### Search among crystals that contain gallium for a given shear modulus

Target: a shear modulus of 32 GPa, within 2 GPa, among 13 crystals that contain gallium. Candidates are run one by one with PET-OMAD-S in UPET.

For each candidate, the formation energy from earlier calculations is as follows.

```
candidate            formation energy (eV/atom)
TiGa3 (I4/mmm)                           -0.431
Ga6AsPN4 (P3m1)                          -0.286
Ga7SbAs6 (R3m)                           -0.271
Ga5Sb4As (R3m)                           -0.145
Sc2GaN3 (I4/mmm)                         -1.409
AlGa2SbAs2 (Cm)                          -0.259
Ga2AsP (P-4m2)                           -0.350
AlGaBi2 (P4/mmm)                          0.155
Al3Ga3In2As6N2 (C2)                      -0.302
GaCu6Sn (Pmm2)                           -0.063
AlGaHgTe4 (I-4)                          -0.295
Ga2In2As3N (Fmm2)                        -0.160
GaIn4P5 (I-4m2)                          -0.229
```

Earlier results show a pattern for crystals that contain gallium. Those with a higher formation energy mostly have a lower shear modulus, which guides the next pick.

AlGaBi2 is run first and yields 10 GPa.

Below the target. A lower formation energy is tried with Ga5Sb4As (-0.145 eV/atom), which gives 27 GPa.

The last two results, on a straight line, call for a formation energy near -0.233 eV/atom. GaIn4P5 comes closest with -0.229 eV/atom and gives 33 GPa.

This crystal is the one looked for, found after three runs.